Data on Hf4Nb (P-3m1): pressure and the resulting lattice parameter c

The aim is to find the pressure at which the lattice parameter c of Hf4Nb (P-3m1) reaches 23.754 Å, to within 0.005 Å. The lattice parameter c is calculated with LDA in GPAW. Calculations are available only at the following settings: 0, 0.5, 1, 1.5 and 2 GPa.

A first calculation at 1.5 GPa gives 23.732 Å. Because pressure usually shortens the lattice parameters, a value that is too low points the search towards 0.5 GPa, where the result is 23.781 Å. On a straight line through the two latest runs, the target falls at about 1.05 GPa. At 1 GPa, the nearest setting, the value is 23.756 Å. This is within the tolerance, and the search ends after three runs.